The question is which biaxial strain in the (001) plane gives TiNiSi2 (P4/mmm) a mean nearest-neighbour distance of 2.595 Å, to within 0.001 Å. I answered it with PBE calculations in VASP 6.6.1. Runs are only available at -3, -1.5, 0, +1.5 and +3 %.

At 0 % the result is 2.601 Å.

So far the result is too high. Because stretching a crystal usually moves its atoms apart, the setting moves to -1.5 %, which gives 2.595 Å. That meets the target of 2.595 Å within the tolerance, so no further runs are needed.